Finding the share of Cu replaced by Ag that gives Y2ScCu3O6 (C2/m) a target maximum zone-centre vibration frequency

At which share of Cu replaced by Ag does the maximum zone-centre vibration frequency of Y2ScCu3O6 (C2/m) reach 662 cm⁻¹, within 3 cm⁻¹? You answer this with r2SCAN calculations in the unnamed plane-wave code. Only the settings 0, 33.3, 66.7 and 100 % are available for runs.

The first run, at 66.7 %, gives 640 cm⁻¹. The result falls short of the target. A second run at 100 % shows the direction and gives 620 cm⁻¹. The last two runs, joined by a straight line, suggest about 30 %. The closest available choice is 33.3 %, and it yields 661 cm⁻¹. With this result the search is complete.